We look for a crystal among 8 films that contain sulfur with an ionisation energy of 5.87 eV. A result within 0.02 eV counts. Each candidate is calculated on its own with r2SCAN+D3(BJ)-ATM in the unnamed plane-wave code.

Below is the band gap of each candidate. These numbers are from earlier calculations.

```
candidate          crystal structure                    film  band gap (eV)
CsCSN(100)                      Pnma                  12.3 Å           4.88
ZnAlPS(11-20)                    R3m                   5.7 Å           1.50
ZnHg2TeS2(100)                  Imm2                   8.6 Å           1.48
Na2Nb2SO5(10-11)                   –   9 Å, S at the surface           3.17
Ag3AsS4(100)                  Pmn2_1                  11.6 Å           1.42
Mg2ZnCd2S5(100)                 Imm2                   6.0 Å           2.51
Sr2ZnCu2S2O2(100)             I4/mmm                   7.9 Å           1.17
Zr5Si5S4O16(001)                   –  13 Å, S at the surface           1.68
```

Among films that contain sulfur, a larger band gap mostly goes with a higher ionisation energy. This is known from earlier results. It guided my choice.

First we calculate Mg2ZnCd2S5(100). It gives 6.10 eV. Since the result is too high, we look for a smaller band gap. Zr5Si5S4O16(001) has 1.68 eV. Its result is 6.22 eV. The result for Zr5Si5S4O16(001) moved away from the target. This goes against the rule of thumb. So band gap is not all that counts. We continue the search. Since the result is too high, we look for a smaller band gap. Sr2ZnCu2S2O2(100) has 1.17 eV. Its result is 4.18 eV. From the last two results, a straight line suggests a band gap near 1.59 eV. We take ZnAlPS(11-20), whose band gap is 1.50 eV. The result is 5.86 eV. This result is within the tolerance, so the search is over. This is the crystal we wanted.